Picking from films with (100) faces that contain platinum by work function

Target work function: 4.661 eV, within 0.030 eV. Candidates: 15 films with (100) faces that contain platinum. Calculated one by one, PBE, GPAW 26.7.0. Below is the mean nearest-neighbour distance for every candidate, taken from earlier calculations.

```
candidate        crystal structure                    film  mean nearest-neighbour distance (Å)
YGa2Pt2(100)                I4/mmm                   4.1 Å                               2.5253
Ti2PdPt(100)                     –  9 Å, Pd at the surface                               2.6958
NiPtSi2(100)                Pmn2_1                   3.5 Å                               2.2524
PdPtSi2(100)                Pmn2_1                   3.6 Å                               2.4363
YPt2Si2(100)                P4/nmm                   4.2 Å                               2.4944
Ti2AuPt(100)                     –  9 Å, Au at the surface                               2.7389
HfPtGe2(100)                Pmn2_1                   3.9 Å                               2.5571
PtSi(100)                     Pnma                  11.3 Å                               2.4133
Na4PdPtAs4(100)               C2/m                   6.8 Å                               2.7120
Al2NiPt(100)                Pmn2_1                   6.2 Å                               2.4758
CoPtGe2(100)                Pmn2_1                   7.2 Å                               2.3767
Al4CuPt(100)                  I422                  12.3 Å                               2.5365
CoPtSiGe(100)                 P2_1                   4.8 Å                               2.3852
NiPtGe2(100)                Pmn2_1                   7.3 Å                               2.4106
PtGe(100)                     Pnma                   8.7 Å                               2.5025
```

Earlier results on films with (100) faces that contain platinum: as the mean nearest-neighbour distance rises, the work function mostly falls. A larger mean nearest-neighbour distance usually means a smaller work function. This guides which candidate to try.

Began with Al4CuPt(100), which gives 4.290 eV. Under target, so smaller mean nearest-neighbour distance next. Candidate Al2NiPt(100), mean nearest-neighbour distance 2.4758 Å. Result: 4.679 eV. This crystal is the one we wanted. Search done after two runs.